Searching crystals that contain tantalum for a chosen Debye temperature

Which of 11 crystals that contain tantalum has a Debye temperature of 550 K, within 10 K? We calculate the Debye temperature for one candidate at a time, with PBEsol in SIESTA 5.4.2.

We already have the mean nearest-neighbour distance for all candidates from earlier calculations. They are listed below.

| candidate | structure | mean nearest-neighbour distance (Å) |
|---|---|---|
| TaS | I4_1md | 2.483 |
| TaN | rock salt | 2.192 |
| Ba2ZrTaO6 | P4/mmm | 2.216 |
| TaMo3C4 | Pm-3m | 2.184 |
| TaVW2 | Pmmm | 2.718 |
| Li2TaNbO6 | R3 | 1.949 |
| TaSF2 | P4/mmm | 2.099 |
| Ba2TaAlO6 | P4/mmm | 2.129 |
| TaW2Mo | Pmmm | 2.746 |
| Sr2LaTaO6 | R-3 | 2.135 |
| TaW | CsCl type | 2.782 |

Among crystals that contain tantalum, a larger mean nearest-neighbour distance mostly goes with a lower Debye temperature. Earlier results show this. It guides our choice.

We begin with TaN and obtain 432 K. This lies below the target. So we move to a smaller mean nearest-neighbour distance. Li2TaNbO6 has 1.949 Å and gives 544 K. So this is the crystal we were looking for.